A target density among crystals of space group Cmm2

Among 11 crystals of space group Cmm2, which one has a density of 16.90 g/cm³, within 0.30 g/cm³? We calculate the density one candidate at a time with PET-OMat-S in UPET. The table below gives the mean atomic mass, which we already have for each candidate.

| candidate | mean atomic mass (u) |
|---|---|
| TaIr2RuO8 | 66.20 |
| NbIr2RuO8 | 58.87 |
| Si5Sn2Pb | 73.13 |
| VIr2RuO8 | 55.37 |
| MnFe2PdB2 | 49.11 |
| Nb2WMo3 | 109.58 |
| Ta2W3Mo | 168.23 |
| Ni3Rh5 | 86.33 |
| Mg3Zn3Cd2Se8 | 70.35 |
| Ti2VMoO8 | 30.88 |
| Na3LiBr2Cl2 | 38.33 |

So, going by earlier results for crystals of space group Cmm2, a higher mean atomic mass mostly means a higher density, and that is how the candidate is chosen.

Beginning with Si5Sn2Pb, we get a density of 4.63 g/cm³. Since that is too low, Ta2W3Mo, with a higher mean atomic mass of 168.23 u, is next. Result: 16.70 g/cm³. So this is the crystal we were looking for.